## Finding the volume per atom that gives PbSe (rock salt) a chosen band gap

My aim was to find the volume per atom for which the band gap of PbSe (rock salt) comes to 0.26 eV with an accuracy of 0.01 eV. I did this with RPBE+D4 in the unnamed code. Only 26.951, 27.524, 27.675, 28.097, 28.251, 28.713, 29.244, 29.405 and 29.981 Å³ could be used as settings in my runs.

I began with a run at 29.244 Å³, which gave 0.44 eV.
The first result was too high. To see which direction would bring it down, I also calculated at 28.251 Å³ and got 0.32 eV.
Using the last two runs for a linear estimate, I expected the target at roughly 27.75 Å³. At 27.675 Å³, the closest setting I had, the result was 0.24 eV.
One of the runs at 27.675 Å³ and 28.251 Å³ was above the target and the other below, so I chose 28.097 Å³ between them and got 0.30 eV.
My search ended without a suitable setting. The target of 0.26 eV falls between the results of 27.675 Å³ and 28.097 Å³, and since these are neighbours, there is nothing in between to try. The closest result is 0.24 eV, for 27.675 Å³. Interpolating linearly, I would expect the target at about 27.82 Å³.